## Tuning the effective electron mass of KNbO3 (R3m) by share of K replaced by Rb

At which share of K replaced by Rb does the effective electron mass of KNbO3 (R3m) come to 0.99 mₑ, within 0.02 mₑ? We answer this with PBEsol calculations in VASP. Calculations are available only at 0, 33.3, 66.7 and 100 %.

The calculation at 0 %, the starting point, gives 0.65 mₑ. Starting from an extreme setting, the first run fell short of the target. With one side of the range excluded, 66.7 % was chosen next and gave 0.79 mₑ.

The last step moved in the right direction but not far enough, so the next run is at 100 %, further on. It gives 1.00 mₑ. This value falls within the tolerance, and no further runs are needed. Interpolation between the runs places the exact value of 0.99 mₑ at about 98.4 %.